# Matching a required formation energy within a set of crystals that contain silicon

The task was to find which of 13 crystals that contain silicon has a formation energy of -1.34 eV/atom, within 0.10 eV/atom. The formation energy was calculated for one candidate at a time with MACE-MPA-0 in MACE. From earlier calculations, the mean nearest-neighbour distance was available for every candidate:

```
candidate    structure  mean nearest-neighbour distance (Å)
YNbSi2O8           I-4                                 1.75
SiCO4               P1                                 1.46
TiRuSi4           R-3m                                 2.46
Mg2HfSiO6           R3                                 1.90
Li2ZnSiGeO6         P2                                 1.76
NbWSiC          P4/mmm                                 2.38
FePdSi2           P2_1                                 2.35
LaIrSi3           I4mm                                 2.54
Ni6SiGe2         P-62m                                 2.37
Ti3PdSi2Ge2         Pm                                 2.55
Si2SnS3O3           P1                                 1.84
FeNi3Si4            R3                                 2.32
SiO2            P3_121                                 1.63
```

Among crystals that contain silicon, earlier data showed mean nearest-neighbour distance and formation energy mostly rising together: a larger mean nearest-neighbour distance usually meant a higher formation energy. Candidates were picked accordingly. The search started with SiO2, which gave -2.97 eV/atom. With the result too low, the search moved to a larger mean nearest-neighbour distance: FeNi3Si4 (2.32 Å), which gave -0.50 eV/atom. To bring the value down, a smaller mean nearest-neighbour distance was needed. Si2SnS3O3, at 1.84 Å, was calculated and returned -1.40 eV/atom. The result met the target of -1.34 eV/atom within the tolerance, so this was the crystal being sought.